Finding the strain along [1-100] under uniaxial stress that gives NaAg4Sb2 (R-3m) the wanted volume per atom

We want the strain along [1-100] under uniaxial stress at which NaAg4Sb2 (R-3m) has a volume per atom of 23.199 Å³, within 0.005 Å³. The calculations for this are done with rev-vdW-DF2 in CP2K. Only the settings -1.5, 0, +1.5 and +3 % can be used for the runs, so we have to pick from this list.

At 0 %, the first calculation gives 23.136 Å³. So far the value is too low. Here some physics helps: stretching a crystal usually gives it more volume. Following that, we try +1.5 % and get 23.163 Å³. If we draw a straight line through the last two results, it hits the target at about +3.5 %. We run the nearest available setting, +3 %, and get 23.198 Å³. This falls within the tolerance, so the search is finished.